Using GPAW 26.7.0 with GLLB-SC, we search for the shear strain between [0001] and [1-100] at which the minimum direct gap of YAlO3 (R-3c) equals 8.432 eV, allowing 0.020 eV. Before the calculations, the structures were relaxed using PBEsol. Runs can be performed at 0, +1.12, +2.25 and +3.38 %, but not at any intermediate setting.

Our first run is at +1.12 % and gives 8.479 eV.

This is too high, and one run does not show which way to go, so we try +2.25 %, which gives 8.401 eV.

The target of 8.432 eV lies between the results for +1.12 % and +2.25 %, which are neighbouring settings, but neither is within the tolerance. The closest is +2.25 %, with 8.401 eV. A straight line between the two results reaches the target at about +1.8 %.